The aim is to find the pressure at which TiCoSb (half-Heusler) attains a maximum zone-centre phonon frequency without LO shift of 237.7 cm⁻¹ (tolerance 0.8 cm⁻¹). Calculations with MACE-MPA-0 in MACE 0.3.16 are used to answer this. Results can be obtained at 0, 2, 4 and 6 GPa. Intermediate or additional settings are not available.

Starting at 0 GPa, the value obtained is 231.9 cm⁻¹.

An extreme setting was used for the first run, and the resulting value fell short of the target. The remaining settings all lie on one side of it. Of these, 4 GPa came next and gave 242.4 cm⁻¹.

On a linear estimate from the last two runs, about 2.2 GPa is required. The run at 2 GPa, closest to this, gives 237.2 cm⁻¹.

With 237.2 cm⁻¹ at 2 GPa, the requirement is satisfied. In all, three runs were made.